We screen 13 crystals of space group Pmm2 for a mean nearest-neighbour distance of 2.6002 Å, within 0.0300 Å, calculating one candidate after another with PBEsol in VASP.

The mean atomic mass of each candidate is already known:

<table>
<tr><th>candidate</th><th>mean atomic mass (u)</th></tr>
<tr><td>Mg3Zn4InPt4</td><td>102.5</td></tr>
<tr><td>In2B2Sb3As</td><td>86.4</td></tr>
<tr><td>Al2InBP4</td><td>37.9</td></tr>
<tr><td>ZrHfGe2O6</td><td>51.1</td></tr>
<tr><td>B4P3N</td><td>18.8</td></tr>
<tr><td>InBAsN</td><td>53.6</td></tr>
<tr><td>InBSbN</td><td>65.3</td></tr>
<tr><td>AlIn7As8</td><td>89.4</td></tr>
<tr><td>TaNb2VN4</td><td>59.2</td></tr>
<tr><td>Co3CuAg2Sn2</td><td>86.7</td></tr>
<tr><td>ZnPbAsI</td><td>118.6</td></tr>
<tr><td>KGaSeO</td><td>50.9</td></tr>
<tr><td>MgTiPBr</td><td>45.8</td></tr>
</table>

Among crystals of space group Pmm2, a higher mean atomic mass has mostly gone with a larger mean nearest-neighbour distance in earlier results. The search uses this as a guide.

We start with Al2InBP4, which gives 2.1971 Å.

Too low, so we move to a higher mean atomic mass: InBSbN, with 65.3 u, gives 1.9735 Å.

With InBSbN, the result moved away from the target despite its mean atomic mass. The mean atomic mass is thus only a partial guide, and the search proceeds. Since the value falls short of the target, ZnPbAsI follows, with a higher mean atomic mass (118.6 u) and a result of 2.5867 Å.

The result is within tolerance, and the search ends with this crystal after three runs.